To find out which biaxial strain in the (001) plane brought the density of Mo2SiGe3 (Pm) to 7.79 g/cm³ (within 0.02 g/cm³), I did a series of calculations in VASP 6.6.1 with PBEsol. Only the settings 0, +1, +2 and +3 % were available for runs, so I could not check anything in between.

Starting at +1 %, I got 7.91 g/cm³. Since stretching a crystal usually lowers its density and the current value was too high, the next run went to +3 %. That run gave 7.68 g/cm³. A linear estimate from the previous two points gave about +2.0 %. I ran the nearest available setting, +2 %, which gave 7.79 g/cm³. Since that was close enough to 7.79 g/cm³, no further runs were needed.

All runs mentioned so far are collected below in the order they were carried out.

| strain (%) | density (g/cm³) |
|---|---|
| 1 | 7.91 |
| 3 | 7.68 |
| 2 | 7.79 |